For Sn4TeSeS2 (Pm), the band gap should reach 0.47 eV, within 0.01 eV. The biaxial strain in the (100) plane needed is found with LDA in GPAW 26.7.0. All structures had first been relaxed, using rev-vdW-DF2. The choice is limited to -1, -0.5, 0, +0.5 and +1 %, since runs are possible only there.

At −0.5 %, the first run gives 0.38 eV.

The value is too low. With one run the direction is unknown, so a second is made at −1 %, giving 0.33 eV.

By a straight line through the last two points the target lies at about +0.40 %. The run at +0.5 %, nearest to it, gives 0.47 eV.

This is within the tolerance, so the search ends after three runs.

All runs described above are collected here in order.

```
strain (%)  band gap (eV)
−0.5                 0.38
−1                   0.33
0.5                  0.47
```